## A target volume per atom among crystals of space group P4/mmm

I look for a volume per atom of 10.284 Å³, within 0.500 Å³, among 11 crystals of space group P4/mmm. The calculations are done with LDA in CP2K, one crystal at a time.

Each candidate comes with a known mean atomic mass, given in this table.

<table>
<tr><th>candidate</th><th>mean atomic mass (u)</th></tr>
<tr><td>MgPbBi2</td><td>162</td></tr>
<tr><td>MnI2</td><td>103</td></tr>
<tr><td>SnPb3Se4</td><td>132</td></tr>
<tr><td>SnPb3S4</td><td>109</td></tr>
<tr><td>SnPb3Te4</td><td>156</td></tr>
<tr><td>HgGeTeSe</td><td>120</td></tr>
<tr><td>Zn2TeS</td><td>73</td></tr>
<tr><td>GeSnSe2</td><td>87</td></tr>
<tr><td>FeCo2Ni</td><td>58</td></tr>
<tr><td>InBi</td><td>162</td></tr>
<tr><td>Mg6HgSn</td><td>58</td></tr>
</table>

Earlier results for crystals of space group P4/mmm show that those with a higher mean atomic mass mostly have a larger volume per atom. I use this to guide my choice.

For SnPb3S4, the first candidate, I find 24.075 Å³. Since the value lies above the target, I choose a crystal with a lower mean atomic mass. This is FeCo2Ni (58 u), which gives 10.331 Å³. This is near enough to 10.284 Å³, and I take this crystal as the one sought.